Target: an effective electron mass of 2.361 mₑ (within 0.010 mₑ) for HfCl4 (P2/c). The biaxial strain in the (001) plane is varied and each setting is calculated with LDA in GPAW 26.7.0. Before these calculations, all structures had been relaxed with rev-vdW-DF2. The answer is limited to the computed settings, which are -2, -1, 0, +1 and +2 %.

First run: 0 %, giving 2.479 mₑ. Since the result exceeds the target and a single run cannot show the direction, −1 % is tried next. The result is 2.421 mₑ. By linear estimate from the last two runs, the target lies near −2.0 %. The run at −2 %, the closest setting available, gives 2.366 mₑ. With this run the target of 2.361 mₑ is reached within the tolerance, after three runs in all.